Screening crystals of three elements for a target minimum direct gap

The search covers 10 crystals of three elements and looks for a minimum direct gap of 3.15 eV within 0.20 eV. Each candidate is calculated in turn with PBE0 in VASP 6.6.1. The structures were relaxed beforehand with PBEsol. Known mean atomic mass for all candidates:

```
candidate         mean atomic mass (u)
Al3AsP2 (I-4m2)                     36
ZnHgO2 (P3m1)                       74
Y3GaN4 (P-43m)                      49
Ga2AsP (P-4m2)                      61
TiSe2O6 (P2_1/c)                    34
Mg2TiO4 (spinel)                    23
ScAl2N3 (P3m1)                      23
CdTiO3 (Pnma)                       42
Al3GaO6 (R3)                        25
BaTiO3 (Amm2)                       47
```

Within crystals of three elements, candidates with a higher mean atomic mass have mostly shown a smaller minimum direct gap in earlier results, which directs the selection.

The search starts with ScAl2N3, whose minimum direct gap comes out as 5.05 eV. This is too high, so the next candidate has a higher mean atomic mass: Al3AsP2, with 36 u. It gives 3.28 eV. This crystal is the one sought, and the search ends.